The lattice parameter c of Si2Ge3Sn3 (Cm) as a function of pressure

The aim is to find the pressure that brings the lattice parameter c of Si2Ge3Sn3 (Cm) to 10.079 Å, to within 0.020 Å. Calculations use PBE in the unnamed code. Only the settings 0, 1.5, 3 and 4.5 GPa are available for runs.

Starting at 0 GPa, the calculation yields 10.305 Å.

The value so far is too high. Since pressure usually shortens the lattice parameters, the next run uses 3 GPa, which gives 10.090 Å. This lies within the tolerance of the target, so the search ends after two runs.